Among 10 crystals of four elements, a crystal with a band gap of 1.415 eV, within 0.100 eV, is sought. The candidates are calculated individually with r2SCAN in VASP. Values of the formation energy, known from earlier calculations, are listed for all candidates below.

\begin{tabular}{lr}
\hline
candidate & formation energy (eV/atom) \\
\hline
Cs4Ni3HgF12 (R-3m) & -2.52 \\
PdPt2RuSi4 (Pm) & -0.68 \\
KLaTi2O6 (Pmm2) & -3.38 \\
BaSnPbO4 (Cmc2\_1) & -2.06 \\
ScAlGa2O6 (P-6m2) & -2.65 \\
Nb2Cr2CN (P4mm) & -0.57 \\
YGa3InN5 (Imm2) & -0.42 \\
LaYSi2O7 (C2/c) & -3.50 \\
Rb2Pt3Se2S2 (Fmm2) & -0.83 \\
CoNi2PdSi8 (Cm) & -0.33 \\
\hline
\end{tabular}

For crystals of four elements, previous results indicate that the band gap is mostly smaller where the formation energy is higher. The choice of candidates is guided accordingly.

The first candidate is ScAlGa2O6, with a band gap of 3.240 eV.

The value lies above the target. Moving to a higher formation energy, the next choice is Rb2Pt3Se2S2 (formation energy: −0.83 eV/atom), with the result 1.411 eV.

With this result inside the tolerance, the crystal is identified and the search stops.